This section determines the biaxial strain in the (001) plane at which the volume per atom of Ni3Ag2Sn2 (C2/m) reaches 16.486 Å³, within 0.020 Å³. The question is answered by calculations with PBEsol in VASP. Only the settings -3.6, -2.4, -1.2 and 0 % are accessible to calculation.

The search begins at 0 %, where the result is 16.654 Å³.

The result so far is too high. The relation that stretching a crystal usually gives it more volume determines the side on which the search continues, and the calculation at -1.2 % yields 16.497 Å³.

This value lies within the tolerance, and the search concludes.